Take WMoO6 (P2_1/m). We change its biaxial strain in the (001) plane until the band gap is 1.660 eV, within 0.030 eV. The calculations are rev-vdW-DF2, done in VASP 6.6.1. There are runs at 0, +1, +2 and +3 %. Those are the only settings we can use.

We start at 0 %. The result is 1.088 eV. At the extreme setting used first, the computed value is too low. The remaining settings lie on a single side, and +1 % is taken next. It gives 1.299 eV. The last two runs define a straight line. That line reaches the target around +2.7 %. So we go to +3 %, which gives 1.666 eV. This is close enough to 1.660 eV. We are done, after three runs.